Choice of the biaxial strain in the (100) plane for a prescribed maximum atomic spin moment of MnFeCo6 (P4/mmm)

For MnFeCo6 (P4/mmm), the biaxial strain in the (100) plane required for a maximum atomic spin moment of 2.473 μB within 0.010 μB is located by successive PBEsol runs in GPAW 26.7.0. Calculations are available only at the following settings: -1.2, 0, +1.2 and +2.4 %.

The search starts at +1.2 %, giving 2.520 μB.

Too high. To determine the trend, a second run is made at 0 %, yielding 2.471 μB. This lies within the tolerance, and the search ends.